Identifying, among films with (110) faces, a crystal with a given ionisation energy

Among 10 films with (110) faces, a crystal with an ionisation energy of 5.646 eV, within 0.070 eV, was sought by calculating the ionisation energy of one candidate after another with WC in PySCF 2.15.1. The crystal structures used in these calculations had previously been relaxed with PBE.

The table below lists the candidates together with their band gap, taken from earlier calculations.

```
candidate,crystal structure,film,band gap (eV)
Zn3Se2S(110),–,"12 Å, S at the surface",1.507
CsKSnCl6(110),F-43m,3.7 Å,2.885
Zn3TeSe2(110),–,"12 Å, Te at the surface",1.294
BN(110),zinc blende,6.4 Å,2.146
ZnSe(110),–,"12 Å, Se at the surface",1.577
InP(110),–,"13 Å, P at the surface",0.946
Li2S(110),antifluorite,6.1 Å,3.209
InAs(110),zinc blende,13.1 Å,0.448
In3SbP2(110),–,"13 Å, Sb at the surface",0.319
PbTe(110),rock salt,4.6 Å,1.106
```

Earlier results for films with (110) faces show that those with a larger band gap mostly have a higher ionisation energy, and this trend guided the choice.

1. The search begins with Zn3TeSe2(110), which gives 5.064 eV.
2. As the value is below the target, BN(110) is chosen next for its larger band gap of 2.146 eV, and it gives 6.673 eV.
3. The straight line connecting the two most recent results reaches the target at a band gap of about 1.602 eV, so ZnSe(110), with 1.577 eV, is calculated next. It gives 5.592 eV.

Its result meets the target of 5.646 eV within the tolerance, which identifies it as the crystal sought.